Ta4NbN5 (Amm2): density against biaxial strain in the (001) plane

Aim: find the biaxial strain in the (001) plane at which Ta4NbN5 (Amm2) has a density of 14.4 g/cm³ (tolerance 0.1 g/cm³). Method: PBEsol, run in VASP. Possible settings for the runs: -3, -2, -1 and 0 % only.

First run at 0 %: 13.8 g/cm³. As the value is too low and stretching a crystal usually lowers its density, the search moves to -2 %. This gives 14.2 g/cm³. Drawing a straight line through the last two points puts the target near -3.0 %. The closest setting on offer is -3 %. Result: 14.4 g/cm³. That meets the target of 14.4 g/cm³ within tolerance. No further runs needed.

Summary of the runs above, earliest first.

| strain (%) | density (g/cm³) |
|---|---|
| 0 | 13.8 |
| -2 | 14.2 |
| -3 | 14.4 |